Selection from films that contain sulfur for a given electron affinity

12 films that contain sulfur are candidates. Target electron affinity: 4.5 eV, within 0.1 eV. Each is calculated in turn with PBE in VASP. The table gives the band gap of each candidate, taken from earlier calculations.

```
candidate         crystal structure                    film  band gap (eV)
CaMg2Sn2S5(100)              I4/mmm                   8.0 Å            1.4
LaSO(110)                      Cmce                   5.4 Å            2.1
Cd5Se4S(11-20)                  R3m                   6.5 Å            1.5
Mg2SO(110)                   P4/mmm                  19.4 Å            3.0
GaCuS2(11-20)                  P3m1                   7.6 Å            0.8
CuAsS(010)                     Pnma                   3.8 Å            0.0
AgBiS(010)                     Pnma                   4.4 Å            0.5
ZrGeSO3(001)                      –  11 Å, S at the surface            1.1
Cd4SeS3(010)                     Cm                   4.2 Å            2.3
Sr2SO(11-20)                   R-3m                   5.9 Å            1.5
CdS(11-20)                 wurtzite                   4.2 Å            2.3
In4CdAs4S(11-20)                R3m                   4.3 Å            1.5
```

Among films that contain sulfur, a larger band gap has mostly gone with a smaller electron affinity in earlier results. The choice follows this.

Beginning with GaCuS2(11-20), the result is 4.3 eV. The value lies below the target, and a candidate with a smaller band gap is taken: AgBiS(010) (0.5 eV), which gives 4.6 eV. It is within tolerance, so this is the crystal sought.